The aim of this series of runs is to find the strain along [111] under uniaxial stress at which the transverse strain of C (diamond) reaches 0.08 %, within 0.01 %. Each run is a MACE-MPA-0 calculation in MACE 0.3.16. Runs can be carried out at -2.4, -1.2, +1.2 and +2.4 % and at no other settings.

The first run, at +1.2 %, gives -0.02 %.

The result up to here was too low. Given that a crystal that is stretched in one direction usually shrinks across it, the appropriate next setting was -1.2 %, and it gave 0.03 %.

Drawing a straight line through the two most recent results puts the target at about -3.6 %. The closest setting that can be used is -2.4 %, which gives 0.08 %.

The run at -2.4 % gives 0.08 %, which meets the target of 0.08 %. In all, three runs were needed.